Suppose we need an effective hole mass of 2.275 mₑ, within 0.080 mₑ, and have 9 crystals that contain magnesium to choose from. Using GLLB-SC in GPAW 26.7.0, we calculate the effective hole mass of one candidate after another. Before these calculations, the structures had been relaxed with a different method, PBEsol.

From earlier calculations we already know the band gap for each candidate:

```json
[
  {"candidate": "MgZnSe2 (P3m1)", "band gap (eV)": 2.9},
  {"candidate": "MgF2 (fluorite)", "band gap (eV)": 11.6},
  {"candidate": "Mg2Cd4Te3Se3 (P3m1)", "band gap (eV)": 1.4},
  {"candidate": "MgZnCd2TeS3 (P1)", "band gap (eV)": 2.8},
  {"candidate": "MgCd3TeSe3 (P3m1)", "band gap (eV)": 1.6},
  {"candidate": "Mg3Te2S (I-4m2)", "band gap (eV)": 4.2},
  {"candidate": "MgTi2GeO6 (R3)", "band gap (eV)": 2.6},
  {"candidate": "Mg2SiSnN4 (I-4)", "band gap (eV)": 4.0},
  {"candidate": "MgS (rock salt)", "band gap (eV)": 5.4}
]
```

For crystals that contain magnesium, earlier results suggest that the effective hole mass is mostly larger when the band gap is larger. We let this guide the search. First comes Mg2SiSnN4: 1.106 mₑ. This lies below the target. A crystal with a larger band gap comes next, namely MgS (5.4 eV), and the result is 0.577 mₑ. The result for MgS moved away from the target, against the rule of thumb, so band gap is not all that counts. We continue the search. Since the value is too low, the next candidate has a larger band gap: MgF2 with 11.6 eV, giving 2.300 mₑ. That matches 2.275 mₑ closely enough, and we have found our crystal.